**Searching over the isotropic strain for a wanted volume per atom of Eu (bcc)**

This search concerns Eu (bcc). We want its volume per atom to come to 41.44 Å³, within 0.30 Å³, by choosing the isotropic strain. Each setting is calculated with PBE in the unnamed plane-wave code. Settings in between cannot be run. The allowed settings are -4.41, -3.65, -0.63 and 0 %.

A first run at 0 % gives 42.26 Å³. The result so far is too high. We know that a stretched lattice has more volume per atom. So the next run uses -0.63 %. It gives 41.47 Å³. This value is close enough to the target. No further runs are needed.